This search covers 10 crystals that contain silver. The goal is a Fermi velocity of 2.2 ×10⁵ m/s within 0.3 ×10⁵ m/s, and we calculate candidates one at a time using PBEsol in Quantum ESPRESSO. Earlier calculations give the volume per atom of each candidate, listed below.

| candidate | volume per atom (Å³) |
|---|---|
| CuAgAuSn (P3m1) | 19.093 |
| AlAg (P4/nmm) | 16.249 |
| Ag3Au (Cu3Au type) | 16.679 |
| TaAgP2 (R-3m) | 16.492 |
| Ni2CuAg (Heusler) | 12.220 |
| AgAuO2 (P-3m1) | 13.401 |
| ZnNiAg2 (P4/mmm) | 14.183 |
| InAg (WC type) | 19.822 |
| InFeAgPd (F-43m) | 15.887 |
| Mg2CdAg (Heusler) | 18.859 |

In earlier results for crystals that contain silver, the ones whose volume per atom is larger mostly have a Fermi velocity that is higher, so the volume per atom is a useful guide here.

1. The search begins with TaAgP2. Its Fermi velocity is 4.0 ×10⁵ m/s.
2. Being too high, this points towards a smaller volume per atom. The candidate InFeAgPd, with a volume per atom of 15.887 Å³, gives 4.1 ×10⁵ m/s.
3. This time the rule of thumb did not hold: InFeAgPd took us further from the target. So the volume per atom is not all that matters here. The search goes on. Being too high, this points towards a smaller volume per atom. The candidate AgAuO2, with a volume per atom of 13.401 Å³, gives 2.7 ×10⁵ m/s.
4. Following a straight line through the two latest results, we aim for a volume per atom of about 12.513 Å³. That points to Ni2CuAg (12.220 Å³), which gives 2.0 ×10⁵ m/s.

With that, the crystal we were after is found, after four runs.